**Screening of crystals of space group R-3m for a chosen transverse speed of sound**

The task was to identify, among 14 crystals of space group R-3m, a crystal with a transverse speed of sound of 4.39 km/s ± 0.20 km/s. I calculated candidates one by one using PBEsol in VASP.

I list the candidates with their mean atomic mass, which was available before the search.

```
candidate    mean atomic mass (u)
TlSbTe2                       145
Li4SeS                         23
TiSiN2                         26
ZrNb2B6                        38
GeSb2Te2Se2                   104
LaTlSe2                       125
Rb4HgP2                        86
RbTlO2                         80
TiNiSi4                        36
Si3Ge                          39
HfSi5N8                        31
K3Cu3P2                        46
Ti2Ni3S2                       48
Cs2Pb2O3                      104
```

Among crystals of space group R-3m, earlier results indicate that a higher mean atomic mass usually comes with a lower transverse speed of sound. This tells me which candidate to try. I began with LaTlSe2, whose transverse speed of sound I calculated as 1.76 km/s. Since the value falls short of the target, I took RbTlO2, whose mean atomic mass is lower at 80 u. The result was 1.93 km/s. To bring the value up, I picked TiSiN2, with a lower mean atomic mass (26 u), and got 6.98 km/s. The two latest results, joined by a straight line, point to a mean atomic mass of roughly 54 u. I chose Ti2Ni3S2, whose mean atomic mass of 48 u is closest, and got 3.15 km/s. Linear estimate: mean atomic mass of about 41 u. Nearest remaining candidate: Si3Ge, 39 u. Result: 4.31 km/s. This crystal is the one I was looking for.